### Which biaxial strain in the (100) plane gives Si4GeC5 (Cm) the wanted density

Runs with r2SCAN in VASP 6.6.1 are used to locate the biaxial strain in the (100) plane at which the density of Si4GeC5 (Cm) equals 3.465 g/cm³, within 0.010 g/cm³. Only the following settings are open for runs: 0, +1.5, +3 and +4.5 %.

Initial setting 0 %. Result: 3.709 g/cm³. Current value: too high. Since stretching a crystal usually lowers its density, the next setting is +1.5 %. Result: 3.635 g/cm³. A linear estimate gives about +4.9 %. Run at +4.5 %, nearest possible: 3.466 g/cm³. The target was 3.465 g/cm³, and this result is within tolerance. Done.